Using GPAW 26.7.0 with PBE0@PBE, a series of runs is made to locate the biaxial strain in the (010) plane at which the minimum direct gap of LaAgTeS (P2_1/c) matches 2.195 eV to within 0.006 eV. The crystal structures were relaxed beforehand with PBE, a different method from the one used for the values here. Only the settings -1.6, -0.8, 0, +0.8 and +1.6 % are available for these runs.

The search begins at 0 %, where the value is 2.127 eV.

This is below the target, and a single run does not show which way to move, so a second run is made at +1.6 %. It gives 2.194 eV. This falls within tolerance, so the search is complete after two runs.